**Search among crystals of three elements for a target volume per atom**

Which of 13 crystals of three elements has a volume per atom of 25.212 Å³, within 0.300 Å³? The volume per atom is calculated for one candidate at a time with PBE+D3(BJ) in GPAW 26.7.0.

Known values of mean atomic mass for the candidates:

\begin{tabular}{lrr}
\hline
candidate & structure & mean atomic mass (u) \\
\hline
VMo3S8 & P-6m2 & 50 \\
ZrSn4Se10 & P-3m1 & 90 \\
Zr2HfS6 & C2/m & 61 \\
ZnCdSe2 & P3m1 & 84 \\
NbTeS & P6\_3mc & 84 \\
PtMoSe4 & P-6m2 & 101 \\
WSnS4 & Pmma & 72 \\
LiSbS2 & P4/mmm & 48 \\
MgHg2Te3 & P3m1 & 135 \\
Cd2SeS & R3m & 84 \\
SiSn3S8 & P-3m1 & 53 \\
Ga8Se5S3 & P3m1 & 66 \\
Nb2TeS3 & P3m1 & 68 \\
\hline
\end{tabular}

Among crystals of three elements, a higher mean atomic mass mostly goes with a larger volume per atom, according to earlier results. The search uses this.

Starting with Zr2HfS6 gives a volume per atom of 21.662 Å³.

This is too low, so the next candidate has a higher mean atomic mass: ZnCdSe2, with 84 u. It gives 25.396 Å³.

This is the crystal sought, and the search ends.